## Tuning the ionisation energy of Ge (diamond) by thickness of a hydrogen-capped film with (001) faces

At which thickness of a hydrogen-capped film with (001) faces does Ge (diamond) have an ionisation energy of 5.14 eV? Tolerance 0.03 eV. Runs use PBE in SIESTA. We can compute at 5.8, 8.6, 11.5 and 14.4 Å and at no other settings.

Started at 8.6 Å. Result: 4.82 eV. Too low. Probe at 14.4 Å to find the direction. It gives 4.54 eV.

Direction was wrong. Other side, 5.8 Å, gives 5.12 eV. That is within the tolerance. We stop here.